The aim was to identify, among 13 crystals of space group R3m that contain nitrogen, a crystal whose bulk modulus is 74 GPa to within 7 GPa, with each candidate calculated in turn by SevenNet-l3i5 in SevenNet.

The following table collects the formation energies of the candidates, which are known from earlier calculations.

```json
[
  {"candidate": "GaIn3As2N2", "formation energy (eV/atom)": 0.074},
  {"candidate": "Hf4VCN4", "formation energy (eV/atom)": -1.470},
  {"candidate": "Zr2Hf3C4N", "formation energy (eV/atom)": -1.145},
  {"candidate": "Y2Sc2InN5", "formation energy (eV/atom)": -1.388},
  {"candidate": "HfVCN", "formation energy (eV/atom)": -1.079},
  {"candidate": "MgRuN2", "formation energy (eV/atom)": -0.134},
  {"candidate": "AlInSbN", "formation energy (eV/atom)": 0.007},
  {"candidate": "Ga7As5N2", "formation energy (eV/atom)": -0.144},
  {"candidate": "Ga3In2N5", "formation energy (eV/atom)": -0.210},
  {"candidate": "Y2Sc2AlN5", "formation energy (eV/atom)": -1.590},
  {"candidate": "AlBN2", "formation energy (eV/atom)": -0.960},
  {"candidate": "HfCrCN", "formation energy (eV/atom)": -0.707},
  {"candidate": "Lu3GaInN5", "formation energy (eV/atom)": -1.103}
]
```

In earlier results for crystals of space group R3m that contain nitrogen, crystals with a higher formation energy mostly had a lower bulk modulus, which guides the selection here.

A first calculation for Lu3GaInN5 gives 192 GPa.

With the result above the target, we turned to Ga3In2N5, whose formation energy of −0.210 eV/atom is higher, and found 149 GPa.

Being too high, this led us to a candidate with a higher formation energy, namely GaIn3As2N2 (0.074 eV/atom), for which the calculation gives 74 GPa.

The search therefore ends with this crystal, which is the one that was sought.